**Finding the pressure for a set band gap in BaCaZr2O6 (P4/mmm)**

Here, PBE calculations in VASP locate the pressure that gives BaCaZr2O6 (P4/mmm) a band gap of 3.241 eV to within 0.005 eV. Runs are possible at 0, 2.5, 5 and 10 GPa only.

The first run, at 10 GPa, gives 3.316 eV. The first result, from a setting at the end of the range, lies above the target. The remaining settings all lie on one side, and the search picks 5 GPa from them. This run returns 3.269 eV. The last two runs, joined by a straight line, point to about 2.0 GPa. The search takes 2.5 GPa, the nearest available, and obtains 3.241 eV. The value falls within the tolerance of the target, which ends the search.

For reference, the table lists each run in the order in which it was performed.

```
pressure (GPa)  band gap (eV)
10                      3.316
5                       3.269
2.5                     3.241
```